The task is to find the pressure that brings the minimum direct gap of ZrTeH2O6 (R-3) to 4.052 eV. A deviation of up to 0.020 eV is accepted. We use r2SCAN in VASP 6.6.1. We can compute results at 0, 4, 8 and 16 GPa, and at no other setting.

At 0 GPa, the first run yields 3.895 eV. The search started from an extreme setting. That run gave a value that was too low. All remaining settings therefore lie on one side. The next choice was 4 GPa, which gave 4.010 eV.

This moved toward the target, but not far enough. We go further, to 8 GPa. The result is 4.116 eV. The search ends without a match. The settings 4 GPa and 8 GPa are neighbours, and the target of 4.052 eV lies between their results. Neither result is within the tolerance. The closest is 4 GPa, with 4.010 eV. A straight line between the two results reaches the target at about 5.6 GPa.